Reaching a target minimum direct gap for HfTiO4 (C2/m) by adjusting the biaxial strain in the (001) plane

We want the minimum direct gap of HfTiO4 (C2/m) to equal 3.600 eV, within 0.020 eV. The setting we vary is the biaxial strain in the (001) plane. Each run is an r2SCAN calculation in the unnamed code. The structures used here were not relaxed with the same method. They were relaxed beforehand with PBEsol. Keep in mind that only a few settings are available. They are 0, +1.5, +3 and +4.5 %.

Let us start with 0 %. The result is 3.876 eV.

The first run sat at one end of the range of settings, and its result came out too high. That leaves settings on one side only. The next run, at +1.5 %, gives 3.743 eV.

A linear estimate from the last two runs points to about +3.1 %. We cannot use that exact value. The closest setting is +3 %, and it gives 3.608 eV.

The result is close enough to the target of 3.600 eV. We can stop the search now.